Which of 14 crystals of space group Cc has a bulk modulus of 115.1 GPa, within 6.0 GPa? We calculate the bulk modulus one candidate at a time with SevenNet-0 in SevenNet. For each candidate, the table gives the volume per atom known from earlier calculations.

| candidate | volume per atom (Å³) |
|---|---|
| Ge2SiN4 | 10.925 |
| SiGeSnO6 | 13.139 |
| Hf3Ge3N8 | 14.683 |
| InCuSeS | 23.484 |
| GaIn2P3 | 24.344 |
| AlGaTeSeS | 28.628 |
| AlInO3 | 15.504 |
| Li2GeS3 | 21.004 |
| AlCuSeS | 20.363 |
| BaSrIn2O5 | 16.933 |
| GaIn2Sb3 | 34.332 |
| SrCaInPd2 | 24.972 |
| AlGaInN3 | 12.565 |
| Ge2SnN4 | 12.922 |

To choose candidates, we use a trend from earlier results: among crystals of space group Cc, a larger volume per atom mostly comes with a lower bulk modulus. We start with AlGaTeSeS, which gives 19.4 GPa. That is too low, so we take a crystal with a smaller volume per atom: BaSrIn2O5, with 16.933 Å³. It gives 95.6 GPa. A linear estimate from the last two results suggests a volume per atom of roughly 13.940 Å³. The closest remaining candidate is Hf3Ge3N8 (14.683 Å³), which yields 113.0 GPa. This meets the target 115.1 GPa, so this crystal is the one we look for. The search ends after three runs.